Task: search 12 films with (11-20) faces for an ionisation energy of 3.8 eV within 0.1 eV, running HSE06@PBE in GPAW 26.7.0 for one candidate at a time. Structures: relaxed with PBEsol before the calculations reported here.

From earlier calculations, the candidates have the following values of band gap.

<table>
<tr><th>candidate</th><th>crystal structure</th><th>film</th><th>band gap (eV)</th></tr>
<tr><td>Ca2IN(11-20)</td><td>R-3m</td><td>5.6 Å</td><td>1.530</td></tr>
<tr><td>YNbSN2(11-20)</td><td>P-6m2</td><td>5.5 Å</td><td>2.111</td></tr>
<tr><td>LiNbS3(11-20)</td><td>R-3</td><td>9.2 Å</td><td>1.755</td></tr>
<tr><td>AlGa2N3(11-20)</td><td>P3m1</td><td>7.9 Å</td><td>3.010</td></tr>
<tr><td>MgZnHgTe3(11-20)</td><td>P3m1</td><td>4.5 Å</td><td>2.791</td></tr>
<tr><td>KNaPtC2(11-20)</td><td>–</td><td>10 Å, Na at the surface</td><td>1.159</td></tr>
<tr><td>KBrF6(11-20)</td><td>R-3</td><td>7.6 Å</td><td>5.218</td></tr>
<tr><td>Zn4TeSe2S(11-20)</td><td>P3m1</td><td>10.0 Å</td><td>2.541</td></tr>
<tr><td>GaP(11-20)</td><td>wurtzite</td><td>3.8 Å</td><td>2.732</td></tr>
<tr><td>InTlS2(11-20)</td><td>R-3m</td><td>3.8 Å</td><td>2.541</td></tr>
<tr><td>LaLuY2O6(11-20)</td><td>P3m1</td><td>3.7 Å</td><td>4.339</td></tr>
<tr><td>Ca2SbCl(11-20)</td><td>P3m1</td><td>6.9 Å</td><td>1.649</td></tr>
</table>

Earlier results for films with (11-20) faces show that a larger band gap mostly goes with a higher ionisation energy. This guides the choice.

Candidate 1 is KBrF6(11-20), which gives 9.5 eV.

This is too high, so a crystal with a smaller band gap comes next: KNaPtC2(11-20), with a band gap of 1.159 eV. It gives 3.8 eV.

The search ends here: this crystal is the one sought, after two runs.